We want the maximum atomic spin moment of Cr2As (P4/nmm) to come to 1.09 μB, give or take 0.01 μB, by changing the biaxial strain in the (001) plane. Each run is a calculation with LDA in Quantum ESPRESSO. Only the following settings are available for runs: -2, -1, 0, +1 and +2 %.

Starting at -1 %, we find 0.89 μB.

The value is below the target. With only one run we do not yet know the direction, so we try +1 % and obtain 1.03 μB.

From a straight line through the last two points we estimate +1.9 %. The closest setting available is +2 %, giving 1.09 μB.

This result is close enough to the target of 1.09 μB, and we stop here after three runs.